## Control of the volume per atom of Si2SnO6 (C2) by the biaxial strain in the (001) plane

Using SevenNet-0+D3(BJ) in SevenNet 0.13.0, we determine the biaxial strain in the (001) plane at which Si2SnO6 (C2) attains a volume per atom of 13.756 Å³, to within 0.030 Å³. We compute this quantity only at -2.4, -1.6, -0.8 and 0 %.

At 0 %, the calculation yields 14.075 Å³. With the current value too high, we turn to -0.8 %, because stretching a crystal usually gives it more volume. This run yields 13.905 Å³.

A linear estimate from the last two runs puts the target near -1.50 %, so we run at -1.6 %, the closest available setting, and obtain 13.736 Å³. The result meets the tolerance, and no further runs are needed.

We summarize all of these runs below, in the order in which they were made.

```
strain (%)  volume per atom (Å³)
0                         14.075
-0.8                      13.905
-1.6                      13.736
```